Using r2SCAN in VASP, we looked for the strain along [100] under uniaxial stress at which the density of Y5Mo2O12 (C2/m) comes to 5.521 g/cm³, allowing a deviation of 0.005 g/cm³. The available runs are restricted to -1.5, 0, +1.5 and +3 %, and intermediate settings were not computed.

A first calculation at 0 % yields 5.492 g/cm³. Given that stretching a crystal usually lowers its density, a value that is too low points toward -1.5 %, and the run there gave 5.524 g/cm³. With 5.524 g/cm³ at -1.5 %, the target of 5.521 g/cm³ is met, and the search ends after two runs.